## Ionisation energy screening across films that contain sulfur

Calculations with HSE06 in VASP 6.6.1, done one candidate at a time, were used to find which of 12 films that contain sulfur has an ionisation energy of 6.861 eV, within 0.080 eV. All calculations use structures relaxed previously with PBEsol.

The table lists the band gap for each candidate, from previous calculations.

| candidate | crystal structure | film | band gap (eV) |
|---|---|---|---|
| In2CuPS2(100) | I-4m2 | 8.0 Å | 0.8 |
| Zn2SeS(100) | Pmn2_1 | 7.8 Å | 3.6 |
| ZrTiS4(010) | P2_1/m | 7.3 Å | 1.8 |
| Na2YBiS4(11-20) | – | 8 Å, Y at the surface | 3.5 |
| AlAgSeS(010) | Cc | 8.2 Å | 2.8 |
| Si6SO11(10-11) | – | 14 Å, S at the surface | 2.4 |
| Al2CS(11-20) | R3m | 6.9 Å | 1.9 |
| Na2BiSbS4(11-20) | – | 8 Å, Sb at the surface | 2.4 |
| ZnS(11-20) | wurtzite | 5.7 Å | 4.0 |
| Na3LiS4(11-20) | P-6m2 | 10.8 Å | 2.3 |
| Pb4Se3S(110) | P4/mmm | 9.1 Å | 1.3 |
| GeS(11-20) | R3m | 22.6 Å | 0.9 |

Earlier results for films that contain sulfur show that those with a larger band gap mostly have a higher ionisation energy. That guides the choice here.

First candidate: Zn2SeS(100), with an ionisation energy of 6.666 eV.

Too low, so next a crystal with a larger band gap: ZnS(11-20) (4.0 eV), which gives 6.913 eV.

This crystal meets the target within the tolerance. Total: two runs.